Locating a crystal with a specified minimum direct gap among crystals of space group P2

Which of the 10 crystals of space group P2 has a minimum direct gap of 2.48 eV, to within 0.10 eV? The minimum direct gap is calculated for one candidate at a time with PBEsol in Quantum ESPRESSO 7.5. The candidates and their formation energy, as found in earlier calculations, are as follows.

```
candidate   formation energy (eV/atom)
NbIn2SbO8                       −1.946
LaYTa2O8                        −3.324
La2TaNbO8                       −3.271
SiGeSnPbO8                      −1.671
AlCuW2O8                        −2.120
InAgW2O8                        −1.811
SiGeO4                          −2.259
Sc2TaNbO8                       −3.229
Li6BiAsO8                       −1.715
Y2TaNbO8                        −3.316
```

For crystals of space group P2, earlier calculations indicate that a smaller minimum direct gap mostly accompanies a higher formation energy. The candidates are ranked accordingly. The search starts with La2TaNbO8. Its minimum direct gap comes out at 3.71 eV. Since the value is too high, SiGeO4 is tried next because of its higher formation energy of −2.259 eV/atom. Its result is 4.12 eV. The result for SiGeO4 moved away from the target, contrary to the rule of thumb, so the formation energy does not determine the outcome on its own. The search continues. Since the value is too high, SiGeSnPbO8 is tried next because of its higher formation energy of −1.671 eV/atom. Its result is 0.96 eV. The last two results, joined by a straight line, indicate a formation energy of around −1.954 eV/atom. The closest candidate still available is NbIn2SbO8 (−1.946 eV/atom). Its result is 2.52 eV. This is the crystal the search was looking for, so it ends here.